## Target lattice parameter a for AlB2N3 (P-6m2) and the pressure that gets there

The question is at what pressure the lattice parameter a of AlB2N3 (P-6m2) reaches 2.684 Å, to within 0.002 Å. It is answered by calculations with PBE+D3(BJ) in GPAW. For reference, the available settings are 0, 2, 4 and 6 GPa, and no others.

First run at 4 GPa: 2.675 Å. Because pressure usually shortens the lattice parameters, and the current value is too low, 2 GPa is the setting to try next. It gives 2.683 Å. That is near enough to 2.684 Å. Search finished after two runs.